Calculations with PBE in VASP 6.6.1 are used to find the pressure that brings the change in volume per atom of Co3NiSi8 (Pm-3m) to -7.54 %, within 0.30 %. Calculations can be done at 4, 8, 12 and 16 GPa and at no other setting.

Starting at 8 GPa, the result is -4.11 %. The value is too high. Since a single run does not show the direction, a second one follows at 4 GPa and gives -2.17 %. A straight line through the two latest results crosses the target near 15.1 GPa. The closest available setting is 16 GPa, and it yields -7.44 %. This agrees with -7.54 % to within the tolerance, and the search is complete.

The following table gives each of these runs in order of execution.

```
pressure (GPa)  change in volume (%)
8                              -4.11
4                              -2.17
16                             -7.44
```